Search among crystals of space group R3m that contain phosphorus for a target elastic constant C33

I looked among 11 crystals of space group R3m that contain phosphorus for an elastic constant C33 of 47 GPa, within 5 GPa. The elastic constant C33 was calculated for one candidate after another, with PET-OMAD-S in UPET 0.3.1. Values of the formation energy from earlier calculations are available for all candidates. They are listed here.

<table>
<tr><th>candidate</th><th>formation energy (eV/atom)</th></tr>
<tr><td>GaSbP6</td><td>-0.02</td></tr>
<tr><td>Ga8SbP5N2</td><td>-0.20</td></tr>
<tr><td>GaSbAsP</td><td>0.05</td></tr>
<tr><td>Ga5As2PN2</td><td>-0.17</td></tr>
<tr><td>GaInP2</td><td>-0.27</td></tr>
<tr><td>Ga8Bi2SbP5</td><td>-0.16</td></tr>
<tr><td>MgGeAsP</td><td>-0.08</td></tr>
<tr><td>In8SbAs4P3</td><td>-0.17</td></tr>
<tr><td>Ga2In2Sb3P</td><td>-0.07</td></tr>
<tr><td>Ga5AsP4</td><td>-0.38</td></tr>
<tr><td>AlGa3InP5</td><td>-0.37</td></tr>
</table>

For crystals of space group R3m that contain phosphorus, earlier results indicate that a higher formation energy mostly goes with a smaller value of elastic constant C33, and I chose the candidates with this in mind.

For the first candidate, Ga8SbP5N2, the elastic constant C33 is 174 GPa.

Too high, so I looked for a higher formation energy and took GaSbAsP (0.05 eV/atom). The result is 46 GPa.

I therefore take this crystal as the answer to the search, after two runs in total.